### Which of the crystals that contain oxygen has the wanted volume per atom

Among 13 crystals that contain oxygen, we looked for one with a volume per atom of 13.6 Å³, within 0.3 Å³. The volume per atom was calculated with LDA in SIESTA, candidate by candidate. The mean atomic mass did not need calculating. It was known for all candidates, as follows.

\begin{tabular}{lrr}
\hline
candidate & structure & mean atomic mass (u) \\
\hline
SrTiO3 & P4mm & 36.7 \\
Cr2Ag6BrClO8 & P4mm & 55.3 \\
GeSnBr2O2 & P4mm & 63.9 \\
Li2O & rutile & 10.0 \\
SrZrO3 & Pnma & 45.4 \\
TaNb3O8 & Cmmm & 49.0 \\
MgSiI2O2 & Pmm2 & 56.4 \\
FeHgPd2O4 & C2/m & 66.7 \\
CdSiO3 & R-3 & 37.7 \\
Ba2TaBiO6 & R-3 & 76.1 \\
HfSnPb2O6 & P4/mmm & 80.8 \\
Cu2PtO4 & I4\_1/a & 55.2 \\
InCuSnO4 & Imma & 51.6 \\
\hline
\end{tabular}

Among crystals that contain oxygen, a higher mean atomic mass had mostly gone with a larger volume per atom in earlier results. We used this to choose.

1. The search began with Li2O, which gave 9.0 Å³.
2. Below the target. A crystal with a higher mean atomic mass was needed. We took CdSiO3 (37.7 u), which gave 10.1 Å³.
3. This was too low. We picked MgSiI2O2, with a higher mean atomic mass of 56.4 u. The result was 18.4 Å³.
4. From the last two results, a straight line pointed to a mean atomic mass near 45.6 u. We took SrZrO3, whose mean atomic mass was 45.4 u. It gave 13.4 Å³.

The crystal matched the target. We stopped here.